**A target surface energy among films with (11-20) faces**

The task is to find, among 11 films with (11-20) faces, a crystal with a surface energy of 0.87 J/m², to within 0.10 J/m². Each candidate is calculated separately with PET-OMAD-S in UPET. Earlier calculations give the mean nearest-neighbour distance of each candidate. The table below lists these values.

| candidate | crystal structure | film | mean nearest-neighbour distance (Å) |
|---|---|---|---|
| In3Sb2As(11-20) | P3m1 | 9.0 Å | 2.7238 |
| GaAlP2(11-20) | P3m1 | 5.8 Å | 2.3276 |
| GaTlAsP(11-20) | P3m1 | 10.2 Å | 2.4499 |
| SiGe2Pb3(11-20) | P3m1 | 4.5 Å | 2.7030 |
| ZrTiC2(11-20) | R-3m | 9.6 Å | 2.1079 |
| Ga2SbP(11-20) | P3m1 | 4.1 Å | 2.3709 |
| GaAs(11-20) | wurtzite | 4.0 Å | 2.4036 |
| Pb2SeS(11-20) | R-3m | 4.3 Å | 2.7318 |
| VSiC2(11-20) | R3m | 6.2 Å | 1.8431 |
| Mo2N(11-20) | R-3m | 4.4 Å | 2.0008 |
| WMoN2(11-20) | P-6m2 | 7.1 Å | 2.0980 |

In earlier results for films with (11-20) faces, crystals with a larger mean nearest-neighbour distance mostly show a lower surface energy. The choice of candidate follows this trend. First in line is Mo2N(11-20). The calculated surface energy is 3.10 J/m². The value is above the target. We therefore choose GaTlAsP(11-20), which has a larger mean nearest-neighbour distance of 2.4499 Å, and obtain 0.36 J/m². The last two results define a straight line. It reaches the target at a mean nearest-neighbour distance of roughly 2.3663 Å, so we take Ga2SbP(11-20), with 2.3709 Å. The result is 0.46 J/m². A straight line through the last two results puts the target at a mean nearest-neighbour distance of about 2.0470 Å. Of the crystals left, WMoN2(11-20) comes nearest, with 2.0980 Å. It gives 2.07 J/m². Following the straight line through the last two results leads to a mean nearest-neighbour distance near 2.3014 Å. The best match left is GaAlP2(11-20), at 2.3276 Å. Its value is 0.91 J/m². That is close enough to 0.87 J/m², and the search ends with this crystal.